Goal: find which of 13 crystals of three elements has a formation energy of −1.21 eV/atom, within 0.10 eV/atom. We calculate the formation energy one candidate at a time with RPBE in GPAW. The table below gives the mean nearest-neighbour distance of each candidate, taken from earlier calculations.

```
candidate              mean nearest-neighbour distance (Å)
CdSiO3 (R-3c)                                        1.936
Al5GaP6 (Pmm2)                                       2.402
GeSn3Pb2 (Imm2)                                      2.880
Si5SnC6 (P31m)                                       1.928
SiGeSn2 (P-4m2)                                      2.673
LaYO3 (P3m1)                                         2.345
MgSiO3 (R3c)                                         1.837
Ge4TeS3 (Pm-3m)                                      2.833
HfRuN2 (P4/mmm)                                      2.231
ScAlN2 (P3m1)                                        1.968
Ni2AgSn (F-43m)                                      2.721
HfCoSi (half-Heusler)                                2.528
ScIrSi3 (I4mm)                                       2.472
```

The choice is guided by earlier results for crystals of three elements, where a larger mean nearest-neighbour distance mostly came with a higher formation energy.

1. First candidate: Al5GaP6, with a formation energy of −0.59 eV/atom.
2. The last result is above the target, so the search moves to a smaller mean nearest-neighbour distance. HfRuN2, with 2.231 Å, gives −0.38 eV/atom.
3. That went the wrong way for HfRuN2. Mean nearest-neighbour distance clearly isn't the whole story, but the search goes on. Since the value exceeds the target, the next candidate is CdSiO3, whose mean nearest-neighbour distance is smaller at 1.936 Å. Its result is −1.58 eV/atom.
4. From a straight line through the last two results, we'd want a mean nearest-neighbour distance near 2.027 Å. ScAlN2 comes nearest (1.968 Å) and gives −1.26 eV/atom.

This is the crystal we were looking for, found after four runs.